# Tuning the density of MgCd2O3 (P-3m1) through the biaxial strain in the (0001) plane

The aim of this part of the work was to locate the biaxial strain in the (0001) plane for which the density of MgCd2O3 (P-3m1) equals 6.861 g/cm³ within a tolerance of 0.020 g/cm³. The calculations were carried out with PBE in VASP. Since runs are possible only at -2, -1, 0, +1 and +2 %, the answer is restricted to these values.

The search started from 0 %, which gives a value of 6.681 g/cm³. It is known that stretching a crystal usually lowers its density. As the current result was too low, this pointed to -1 % as the next setting, and the run there gave 6.764 g/cm³. The straight line defined by the last two results crosses the target at approximately -2.2 %, so the next run was made at -2 %, the nearest available setting. It yields 6.851 g/cm³. With 6.851 g/cm³ at -2 %, the target is met, and the search was completed in three runs.